**Dependence of the mean nearest-neighbour distance of V6As5P (P-62m) on pressure**

The pressure at which the mean nearest-neighbour distance of V6As5P (P-62m) reaches 2.4149 Å, within 0.0010 Å, is determined from PBEsol calculations performed with VASP. Calculations were restricted to 0, 1.5, 3 and 6 GPa.

An initial run at 0 GPa yields 2.4201 Å. The value obtained so far was too high. Since pressure usually brings the atoms closer together, the search was moved to 1.5 GPa, where 2.4143 Å was obtained. With this value, the target of 2.4149 Å is reached within the tolerance after two runs, and the search was stopped. If the runs are interpolated, exactly 2.4149 Å is reached at about 1.34 GPa.